This search looked for a crystal among 15 crystals of three elements whose band gap was 3.84 eV to within 0.20 eV. Each candidate was calculated separately with PBEsol in VASP 6.6.1.

For each candidate, volume per atom was available from earlier calculations and is shown here.

```
candidate          structure  volume per atom (Å³)
ScGa3P4                 Cmmm                 17.07
MgZn3O4                   Cm                 11.84
Ga2AsN                   R3m                 16.90
HCBr3                   P6_3                 24.40
GaInP2                  Ima2                 22.67
Sc5Al11N16                P1                 11.53
Ra2PCl                  R-3m                 37.29
InGeCl5                   P1                 28.54
Sn2PbSb4                  P1                 30.09
Mg2NCl                  R-3m                 13.84
HgPbBr6                Fm-3m                 41.56
GaAlN2                  P3m1                 10.91
ScAl7N8                   Cm                 10.89
KMgF3       cubic perovskite                 12.63
Mg2SbCl                 R-3m                 24.65
```

For crystals of three elements, earlier results indicated that band gap mostly fell as volume per atom rose, with a larger volume per atom giving a smaller band gap. Candidates were chosen accordingly.

Sn2PbSb4 was calculated first and gave 0.00 eV. The value was too low. The search moved to a smaller volume per atom with MgZn3O4 (11.84 Å³), which gave 1.24 eV. The result was below the target, so the next candidate had a smaller volume per atom. This was GaAlN2 (10.91 Å³), which gave 2.72 eV. To bring the value up toward the target, ScAl7N8 was taken next for its smaller volume per atom of 10.89 Å³. The result was 3.94 eV. This crystal met the tolerance, and the search ended with it. In total, four runs were made.